The biaxial strain in the (001) plane at which ZrTiO4 (I-4m2) reaches a given density

Let us ask at what biaxial strain in the (001) plane the density of ZrTiO4 (I-4m2) equals 4.126 g/cm³, allowing a tolerance of 0.008 g/cm³. The answer comes from calculations with PBE, made in Quantum ESPRESSO. We are restricted to the settings 0, +1.5, +3 and +4.5 %, since these are the only ones for which calculations can be run.

The search starts at 0 %, where the calculation gives 4.285 g/cm³.

It helps here to recall that stretching a crystal usually lowers its density. The value obtained so far is too high, so the next run uses +3 %, on the side this indicates, and yields 4.187 g/cm³.

A straight line through the last two points meets the target at about +4.9 %. The nearest available setting, +4.5 %, yields 4.129 g/cm³.

That is within the tolerance, and the search stops here.

It is useful to see the whole sequence at once, and the table below gives each run in the order in which it was made.

```
strain (%)  density (g/cm³)
0                     4.285
3                     4.187
4.5                   4.129
```